This memo records a search for the strain along [0001] under uniaxial stress at which Na4HgP2 (R-3m) has a volume per atom of 25.63 Å³, within 0.02 Å³, using PBEsol in VASP 6.6.1. The set of permitted settings is -1.5, -0.75, 0, +0.75 and +1.5 %. Runs outside this set are not possible.

The first run, at 0 %, gives 25.87 Å³. The current value is too high. Since stretching a crystal usually gives it more volume, the next run uses -0.75 %. It gives 25.75 Å³. The last two runs, joined by a straight line, give an estimate of about -1.50 %. The next run is at -1.5 %, the nearest setting available, and gives 25.63 Å³. The target of 25.63 Å³ is met within tolerance, and the search stops here.